Question: at which biaxial strain in the (001) plane does the volume per atom of VC (rock salt) reach 9.25 Å³, within 0.02 Å³? Calculations with PBE in CP2K 2026.2 answer it. Only the following settings are available: -1.6, -0.8, 0, +0.8 and +1.6 %.

First run: 0 %, giving 9.02 Å³. Because stretching a crystal usually gives it more volume and the current value is too low, the next setting to try is +1.6 %. This yields 9.25 Å³. That meets the tolerance, and the search stops after two runs.